Screening crystals that contain platinum for a target density

Using PBEsol in SIESTA 5.4.2, we calculate the density of 11 crystals that contain platinum in sequence until one reaches 13.234 g/cm³ within 0.500 g/cm³. Each candidate's mean atomic mass, known in advance, is given in the table.

```
candidate,mean atomic mass (u)
Al2PtRh (P4/mmm),88.0
TaNbPtRu5 (Pmm2),121.8
ZrPt (CsCl type),143.2
Ti2AlPt (P3m1),79.4
NiPtGe2 (P2_1/m),99.8
FePt3 (R-3m),160.3
K2PtBr6 (Fm-3m),83.6
AgPt5 (P4/mmm),180.5
PdPtW6 (P4/mmm),175.6
Cs2PtC2 (P-3m1),97.0
HfNi2PtSi4 (Pm),75.4
```

Guided by earlier results for crystals that contain platinum, in which the density is mostly higher where the mean atomic mass is higher, the search proceeds accordingly.

We start with Cs2PtC2, which gives 5.710 g/cm³. To raise the result, the search moves to a higher mean atomic mass with FePt3 (160.3 u), which gives 18.559 g/cm³. Linear estimation gives a mean atomic mass of about 134.1 u for the target. Among the candidates left, ZrPt lies nearest at 143.2 u, and its result is 13.108 g/cm³. With the target of 13.234 g/cm³ met, this crystal is the one sought, found after three runs.